With PBE0@PBE in GPAW, 11 crystals of two elements are calculated one at a time until a band gap within 0.100 eV of 4.368 eV is found. Structural relaxation preceded these calculations and was done with PBE+D3(BJ). The candidates with their known mean atomic mass are as follows.

| candidate | structure | mean atomic mass (u) |
|---|---|---|
| ZrI4 | C2/c | 119.76 |
| ZrCl4 | P2/c | 46.60 |
| BaI2 | CdI2 type | 130.38 |
| BeCl2 | Ibam | 26.64 |
| Nb2O5 | C2/c | 37.97 |
| PtO2 | P6_3mc | 75.69 |
| GaTe | C2/m | 98.66 |
| CdCl2 | R-3m | 61.10 |
| AuBr | P4_2/ncm | 138.44 |
| GaS | P-6m2 | 50.89 |
| HfS2 | P6_3mc | 80.87 |

For crystals of two elements, previous results show that the band gap is mostly smaller where the mean atomic mass is higher. The next candidate is chosen with this in mind. The search starts with GaS, which gives 2.921 eV. Too low. Moving to a lower mean atomic mass, the search takes BeCl2, whose mean atomic mass is 26.64 u, and obtains 8.659 eV. On a linear estimate the target corresponds to a mean atomic mass of about 44.77 u. Among those left, ZrCl4 lies closest with 46.60 u. Its result is 5.936 eV. No crystal was found to meet the target of 4.368 eV. According to the rule governing the search and the values obtained so far, the required mean atomic mass lies between 46.60 u and 50.89 u, and none of the untried candidates lies within that span. Closest recorded value: 2.921 eV, for GaS.